### Share of Ta replaced by Nb as a route to a target density in Ta2O5 (Pbam)

Calculations with r2SCAN in the unnamed code are used to find at which share of Ta replaced by Nb the density of Ta2O5 (Pbam) comes to 5.08 g/cm³, within 0.10 g/cm³. Runs could be performed at 0, 25, 50, 75 and 100 % and at no other settings.

The search begins at 50 %, which gives 4.86 g/cm³. Too low as it stands, the result leaves the direction open, so the next run is placed at 0 %. It gives 6.06 g/cm³. With the target bracketed by the runs at 0 % and 50 %, the next choice is 25 %. It gives 5.46 g/cm³. No setting met the target. The neighbouring settings 25 % and 50 % bracket the target of 5.08 g/cm³, but neither result falls within the tolerance. The closer of the two is 50 %, with 4.86 g/cm³, and a straight line between the two results reaches the target at about 41 %.